For GaCuPCl (R3m), I need the strain along [0001] under uniaxial stress that brings the minimum direct gap to 1.135 eV, within 0.009 eV. The runs use PBE in VASP 6.6.1. The available settings are 0, +1.5, +3 and +4.5 %, and nothing in between.

At 0 % the result is 1.323 eV. Since the first run sat at an extreme setting and gave too high a value, only one direction is left to search. The next run used +1.5 %. It gave 1.268 eV. A linear estimate gives about +5.1 %. I take +4.5 %, the nearest setting, and get 1.140 eV. That is within the tolerance, so I stop here.